Sought: a crystal among 11 crystals that contain platinum with a mean nearest-neighbour distance of 2.5907 Å, to within 0.0200 Å. Calculations use PBE in CP2K, one candidate after another.

The mean atomic mass of each candidate is already known:

```
candidate	mean atomic mass (u)
PtIrWMo (Pmm2)	167
AlCuPtRh (F-43m)	97
PtP2 (C2/c)	86
MnGaPt (half-Heusler)	107
FePt (P4/mmm)	125
NiPtIr2Si4 (Pm)	94
Zn2Pt (antifluorite)	109
ZrPtPb3O7 (I4mm)	85
CoPdPt6Si8 (Pm)	98
Sr3CaPtO6 (R-3c)	54
PtPbCl6 (R-3m)	77
```

Earlier results for crystals that contain platinum link mean atomic mass and mean nearest-neighbour distance: where the mean atomic mass is higher, the mean nearest-neighbour distance is mostly larger. This rule guides the search. The first calculation, for NiPtIr2Si4, gives 2.3924 Å. Too low, so the search moves to a higher mean atomic mass. FePt, at 125 u, gives 2.7007 Å. Linear estimate from the last two results: a mean atomic mass of about 114 u. The closest remaining candidate is Zn2Pt, at 109 u, giving 2.5913 Å. It is therefore the crystal that was sought, and no further candidates need checking.